To find which of 11 crystals that contain magnesium reaches a minimum direct gap of 1.60 eV within 0.08 eV, the candidates are calculated in turn with vdW-DF-C09 in SIESTA 5.4.2. Before these calculations, the structures had been relaxed with a different method, r2SCAN. The search is guided by the mean atomic mass, which is known for each candidate and listed here.

| candidate | structure | mean atomic mass (u) |
|---|---|---|
| MgHg3S4 | Pm | 94.3 |
| BaMg2Sb2 | I4/mmm | 85.9 |
| KYMgH6 | P3m1 | 17.6 |
| MgZn3S4 | Pm | 43.6 |
| Mg3Zn2CdO6 | Pm | 34.3 |
| KLaMgH6 | P3m1 | 23.2 |
| BaMg2P2 | I4/mmm | 49.6 |
| MgZnO2 | Pmmn | 30.4 |
| Mg3Hf2O7 | Cmc2_1 | 45.2 |
| KMgBiH6 | P3m1 | 30.9 |
| MgZn7O8 | Cm | 38.1 |

Previous results for crystals that contain magnesium point to a common trend, in which candidates with a higher mean atomic mass mostly have a smaller minimum direct gap. This trend is used to pick the next candidate.

1. Starting with Mg3Hf2O7, the calculated minimum direct gap is 4.52 eV.
2. The result is above the target. The search therefore moves to a crystal with a higher mean atomic mass, MgHg3S4 (94.3 u), which gives 0.43 eV.
3. The last two results, joined by a straight line, meet the target at a mean atomic mass of about 80.3 u. Of the remaining crystals, BaMg2Sb2 (85.9 u) is closest. It gives 0.88 eV.
4. To bring the value up, the next candidate should have a lower mean atomic mass. The choice is BaMg2P2, at 49.6 u, which gives 1.29 eV.

At this point the workflow stops. The rule used to choose candidates, together with the results gathered, places the wanted mean atomic mass between 45.2 u and 49.6 u. None of the candidates not yet computed has a value in that interval, so no further run is started. The nearest result was that of BaMg2P2, 1.29 eV.